## Reaching a wanted mean nearest-neighbour distance in Sn2Pb2SeS3 (Pm) by adjusting the shear strain between [010] and [100]

For Sn2Pb2SeS3 (Pm), we look for the shear strain between [010] and [100] that brings the mean nearest-neighbour distance to 2.8547 Å, allowing a deviation of 0.0020 Å, and we do so by running PBEsol calculations in VASP. The only settings at which we can run the calculation are 0, +1.5, +3 and +4.5 %.

Our first run is made at 0 % and returns 2.8699 Å.

A value that is too high at an end of the range tells us which way to go, since settings exist on one side only. The next step is +1.5 %, and this run gives 2.8651 Å.

A straight line through the last two runs reaches the target at about +4.8 %. The nearest available setting is +4.5 %, which gives 2.8335 Å.

Fitting a straight line to the last two points, we expect the target at about +2.5 %, so the next run is at +3 %, the nearest available setting. It yields 2.8549 Å.

That falls within the tolerance, so no further runs are needed, and the search is complete after four runs.

For reference, the runs discussed above are gathered in the following table in the order in which they were made.

| strain (%) | mean nearest-neighbour distance (Å) |
|---|---|
| 0 | 2.8699 |
| 1.5 | 2.8651 |
| 4.5 | 2.8335 |
| 3 | 2.8549 |